Finding the pressure that gives LaAlO3 (R-3c) a chosen isotopically pure lattice thermal conductivity at 300 K

We want to find the pressure at which LaAlO3 (R-3c) has an isotopically pure lattice thermal conductivity at 300 K of 9.1 W/(m K), with a tolerance of 0.1 W/(m K). To do this, we run PBEsol calculations in VASP 6.6.1 at several settings. Keep in mind that the search is limited to the settings 0, 1.5, 3 and 4.5 GPa, because runs can only be carried out at these.

Our first calculation is at 0 GPa. The result is 7.8 W/(m K).

With the starting setting at one extreme and its result too low, the remaining options all lay in one direction. Following that direction, 3 GPa was run next and gave 8.7 W/(m K).

From a linear estimate based on the last two runs, about 4.3 GPa should reach the target. The closest setting available is 4.5 GPa, giving 9.1 W/(m K).

This result meets the target within the tolerance, so we stopped the search at this point.